This part of the work searches over strain along [001] under uniaxial stress for Al2GaInP4 (P-42m) until its volume per atom matches 21.279 Å³ to within 0.010 Å³, using PET-OMAD-S calculations in UPET. Only -3.6, -2.4, -1.2 and 0 % are open to us as settings for the runs.

First up is the run at 0 %, which gives 21.510 Å³.
Our current value is too high, and stretching a crystal usually gives it more volume. That tells us which side to search, so the next setting was −2.4 %, giving 21.355 Å³.
A linear estimate from the last two runs points to about −3.6 %. The nearest available setting is −3.6 %, and it gives 21.274 Å³.
We are now within the tolerance of the target, so no further runs are needed. In total the search took three runs.